Here is the search for a minimum direct gap of 3.2 eV, within 0.2 eV, among 15 crystals of space group Fm-3m. Each candidate was calculated in turn with r2SCAN in VASP.

From calculations done before, the formation energy of each candidate is as follows:

\begin{tabular}{lr}
\hline
candidate & formation energy (eV/atom) \\
\hline
Rb2ZrCl6 & -2.271 \\
Ba2CaMoO6 & -2.991 \\
Cs2RbBiF6 & -2.841 \\
Li3Bi & -0.649 \\
CaPb2TeO6 & -1.757 \\
K2PtI6 & -1.033 \\
Ba2SrSO6 & -2.411 \\
Rb2SiF6 & -3.420 \\
RbK2SbCl6 & -1.650 \\
BaCaTi2O6 & -3.419 \\
Sr2TiPbO6 & -2.664 \\
Sr2ZrPbO6 & -2.736 \\
Rb2AgSbCl6 & -1.458 \\
Cs2SeBr6 & -1.221 \\
Rb2PbCl6 & -1.549 \\
\hline
\end{tabular}

For crystals of space group Fm-3m, previous results suggest that the formation energy and the minimum direct gap mostly move in opposite directions. Candidates with a higher formation energy should therefore have a smaller minimum direct gap, and I chose on that basis.

Starting with Rb2AgSbCl6, I got a minimum direct gap of 2.7 eV.

Too low, so I picked CaPb2TeO6, whose formation energy of −1.757 eV/atom is lower. Its result was 3.1 eV.

Since this is within the tolerance, this crystal is the answer, found after two runs.